This workflow looks for the share of Ga replaced by Al that brings the volume per atom of GaN (zinc blende) to 10.625 Å³, with a tolerance of 0.050 Å³. The calculations use CHGNet 0.3.0 in the chgnet package. No run can be made at settings other than 0, 25, 50, 75 and 100 %.

A first run is made at 25 %. It gives 11.414 Å³. The value so far is too high, but one run gives no direction. A second run at 0 % gives 11.664 Å³.

The result moved away from the target. The search therefore turns to the other side, at 50 %, which gives 11.167 Å³. Since the result moved toward the target but fell short, the next setting is 100 %, further in the same direction. It gives 10.643 Å³. The search is complete after four runs, because this value is within the tolerance.